Task: find which of 9 crystals that contain thorium has an elastic constant C33 of 93.81 GPa, within 2.00 GPa. The elastic constant C33 is calculated for one candidate at a time, with SevenNet-l3i5 in SevenNet.

The candidates and their formation energy, as found in earlier calculations, are as follows.

| candidate | formation energy (eV/atom) |
|---|---|
| Th5Sb3 (P6_3/mcm) | -0.6857 |
| ThNi2P2 (P4/nmm) | -1.0490 |
| ThMn2Ge2 (I4/mmm) | -0.4960 |
| Th2Al (I4/mcm) | -0.2351 |
| Th2Ag (I4/mcm) | -0.0704 |
| ThBiSe (P4/nmm) | -1.0739 |
| ThSeO (P4/nmm) | -2.9183 |
| Th3Pb2 (P4/mbm) | -0.2730 |
| Th5Sn3 (P6_3/mcm) | -0.4866 |

In earlier results for crystals that contain thorium, formation energy and elastic constant C33 mostly move in opposite directions. A higher formation energy points to a lower elastic constant C33. The next candidate is picked on that basis. ThMn2Ge2 is calculated first and gives 109.57 GPa. The result is above target. We move to a higher formation energy and pick Th2Al (-0.2351 eV/atom). Result: 81.70 GPa. Linear estimate from the last two results: formation energy near -0.3485 eV/atom. Closest remaining candidate: Th3Pb2, at -0.2730 eV/atom. Result: 79.40 GPa. The result for Th3Pb2 moved away from the target, against the rule of thumb. The formation energy does not decide alone. The search continues. Since the result is too low, we choose Th5Sn3, whose formation energy of -0.4866 eV/atom is lower. The calculation gives 94.46 GPa. That matches the target of 93.81 GPa. This is the crystal sought.